A density of 4.84 g/cm³, within 0.10 g/cm³, is looked for among 11 crystals of space group R-3. Candidates are calculated singly with MACE-MPA-0 in MACE 0.3.16.

The table below gives the known mean atomic mass of every candidate.

| candidate | mean atomic mass (u) |
|---|---|
| BaTiB2O6 | 30.28 |
| Ca2LaRuO6 | 41.61 |
| SnPbB2O6 | 44.35 |
| Y3AlO6 | 38.97 |
| HfTeH2O6 | 40.41 |
| Sr2Hf7O16 | 67.23 |
| Li8PbO6 | 23.91 |
| BaSnB2O6 | 37.37 |
| TiTeH2O6 | 27.35 |
| MnNiF6 | 28.45 |
| ZrTeH2O6 | 31.68 |

Previous calculations on crystals of space group R-3 mostly show a higher density for those with a higher mean atomic mass. The search was guided accordingly.

The search is started with Sr2Hf7O16. Its density is found to be 8.79 g/cm³.

The result is above the target. BaSnB2O6, whose mean atomic mass is lower (37.37 u), is calculated next, and 4.64 g/cm³ is obtained.

The linear estimate from the last two results is a mean atomic mass of about 38.81 u. The remaining candidate nearest to that is Y3AlO6, at 38.97 u, and it gave 4.85 g/cm³.

The target of 4.84 g/cm³ is met within the tolerance, so this crystal is the one that was looked for.